Among 10 crystals of three elements, which reaches a volume per atom of 9.39 Å³ to within 0.60 Å³? Calculations with UPET at the PET-MAD-S 1.6+D3(BJ) level, one crystal at a time, decide it.

The mean atomic mass is already known for all candidates:

| candidate | mean atomic mass (u) |
|---|---|
| LiAlO2 (R-3m) | 16.5 |
| SnSeS (P-3m1) | 76.6 |
| WTeS (P-3m1) | 114.5 |
| W2TeS3 (P-6m2) | 98.6 |
| AlIn2As3 (Imm2) | 80.2 |
| KTaO3 (cubic perovskite) | 53.6 |
| TaAlO4 (P-4m2) | 45.3 |
| ScInN2 (C2/m) | 46.9 |
| BaZrO3 (cubic perovskite) | 55.3 |
| W4Se5S3 (Cm) | 102.2 |

Earlier results for crystals of three elements show that those with a higher mean atomic mass mostly have a larger volume per atom, which guides the choice.

The first candidate is WTeS, with a volume per atom of 21.51 Å³.

Since the value is too high, we pick KTaO3 with its lower mean atomic mass (53.6 u) and obtain 12.64 Å³.

Above the target, hence TaAlO4 next, whose mean atomic mass of 45.3 u is lower. Result: 9.76 Å³.

That is within tolerance. This crystal is the one looked for, and the search ends.